## LaAl2BiO6 (P4_2/mcm): solving for the pressure that yields a given change in volume per atom

The question here is at which pressure the change in volume per atom of LaAl2BiO6 (P4_2/mcm) reaches -2.058 %, within 0.300 %. We answer it with PET-OMAD-S calculations in UPET 0.3.1. The settings available for a run are 4, 8, 12 and 16 GPa, and nothing in between.

Our first setting is 12 GPa, which gives -5.671 %. Since the result falls short and a single run shows no direction, we check 16 GPa as well. There the value is -7.213 %. Drawing a straight line through the last two points puts the target near 2.6 GPa. We run at 4 GPa, the closest setting we can use, and get -2.049 %. The result falls within the tolerance, which completes the search.

For reference, here are all of the runs from this section in the order they were made.

```
pressure (GPa)  change in volume (%)
12                            -5.671
16                            -7.213
4                             -2.049
```